This search varies the pressure for GdMgHgPt (F-43m). The target is a volume per atom of 21.07 Å³, give or take 0.05 Å³. The calculations use PBE in the unnamed plane-wave code. The settings available for runs are 0, 1.5, 3 and 4.5 GPa, and no others.

The search begins with a run at 0 GPa, which gives 21.44 Å³. So far the result is too high. Since pressure lowers the volume per atom, the next run uses 1.5 GPa. The result is 21.06 Å³. This is close enough to the target of 21.07 Å³. The search is complete.